For Ge4SN4O (Cm), we want to find the strain along [010] under uniaxial stress at which the minimum direct gap comes to 2.77 eV, within 0.01 eV. We answer this with calculations using PBE+D3 in CP2K. The atomic positions and cell shapes come from an earlier relaxation with LDA. The settings available to us are limited to -2, -1, 0, +1 and +2 %, so the search has to stay within these values.

As a starting point we choose 0 %, and the calculation gives 2.86 eV. This is too high. From one run alone we cannot tell which way to move, so a second run is made at -1 %. It gives 2.95 eV. The last two runs define a straight line, and that line reaches the target near +1.0 %. The closest setting on offer is +1 %. It gives 2.77 eV. Because this is within the tolerance, the search is finished after three runs.